### Matching the effective electron mass of BaCO3 (R3m) to a target through the strain along [0001] under uniaxial stress

Question: which strain along [0001] under uniaxial stress gives BaCO3 (R3m) an effective electron mass of 0.874 mₑ, to within 0.006 mₑ? Runs with Quantum ESPRESSO at the r2SCAN level settle it. Runs are available only at 0, +1.5, +3 and +4.5 %.

At 0 %, the starting value is 0.957 mₑ.

With the first run at an extreme setting and its value too high, the search can only continue to one side. +3 % gives 0.871 mₑ.

That is within tolerance, so no further run is needed. The search took two runs.

Between the runs, an interpolation puts exactly 0.874 mₑ near +2.90 %.